At which strain along [1-100] under uniaxial stress does the maximum zone-centre phonon frequency without LO shift of MgZnO2 (R-3m) come to 537.3 cm⁻¹, within a tolerance of 0.7 cm⁻¹? Calculations with PET-OMAD-S, carried out in UPET, are used to answer this. Runs were possible at -2, -1, 0, +1 and +2 % only, and the discussion below is confined to these settings.

The search begins at 0 %, where the result is 534.6 cm⁻¹. Because the value is too low and one run does not show which way to move, a second setting, -2 %, is tried. The result there is 540.3 cm⁻¹.

A straight line through the last two results reaches the target at about -0.9 %. The nearest available setting is -1 %, which gives 537.7 cm⁻¹. The deviation from the target is within the tolerance. The search is accordingly complete after three runs.